Which pressure gives TaNb2N3 (Immm) a mean nearest-neighbour distance of 2.1689 Å, within 0.0005 Å? We address this with r2SCAN calculations in VASP. Calculations are available only at 0, 1.5, 3 and 6 GPa.

The initial setting is 6 GPa. It yields 2.1644 Å. The result to date is too low. The next step follows from the fact that pressure usually brings the atoms closer together. Setting 1.5 GPa gives 2.1714 Å.

We draw a straight line through the last two results. It reaches the target at about 3.1 GPa. At 3 GPa, the nearest option, we obtain 2.1690 Å. This is within the tolerance, so no further run is needed.